**Selecting a crystal by band gap from crystals of three elements**

Candidates come from a set of 10 crystals of three elements, and HSEsol calculations in VASP give the band gap of each in turn until one reaches 4.607 eV, within 0.100 eV. A relaxation with LDA precedes these calculations and supplies the crystal structures. The following table gives the mean atomic mass of the candidates, known before the search.

```
candidate         structure  mean atomic mass (u)
RbLiO              P6_3/mmc                  36.1
HfHg2Se4                I-4                 127.9
InCuO2             P6_3/mmc                  52.6
NaCrO2                 C2/m                  26.7
Si3Ge4Sn              P-43m                  61.7
SiPbO3     cubic perovskite                  56.7
MgZn2S3                Imm2                  41.9
TiSi3Ge4              P-43m                  52.8
CrAuO2                 C2/m                  70.2
K3ICl2                P-6m2                  52.5
```

The choice follows a trend in earlier results for crystals of three elements: where the mean atomic mass is higher, the band gap is mostly smaller. First, we calculate RbLiO and obtain 4.123 eV. Since the value is too low, the next choice is NaCrO2, with a lower mean atomic mass of 26.7 u. The calculation returns 4.618 eV. This crystal matches the target of 4.607 eV, so no further candidate is needed.